**Searching crystals that contain selenium for a chosen density**

Among 12 crystals that contain selenium, we search for one with a density of 4.418 g/cm³, within 0.200 g/cm³, calculating each candidate in turn with rev-vdW-DF2 in CP2K. For each candidate, the table lists the mean atomic mass, which is known beforehand.

```
candidate    structure  mean atomic mass (u)
ReW3Se6S2         P3m1                   106
ZrPtSe2S2        P-3m1                    85
W3MoTe3SeS4         Pm                   103
WSe2         CdI2 type                   114
Ti2Sn2Se3S5         Pm                    61
ZrSeS             C2/m                    67
BiSeI             Pnma                   138
Ge2Sb2Se5           Cm                    87
Pb2TeSe         P2_1/m                   155
ZrSnSe2S2         P2/m                    72
Pb2TeSe         P4/mmm                   155
NbAlTe2Se2       P-6m2                    89
```

For crystals that contain selenium, earlier results link the two properties: where the mean atomic mass is higher, the density is mostly higher too. That pattern steers the search.

ZrPtSe2S2 goes first, with a density of 6.457 g/cm³.

Too high. We turn to Ti2Sn2Se3S5, whose mean atomic mass is lower at 61 u, and obtain 4.466 g/cm³.

That matches the target of 4.418 g/cm³, and the search ends after two runs.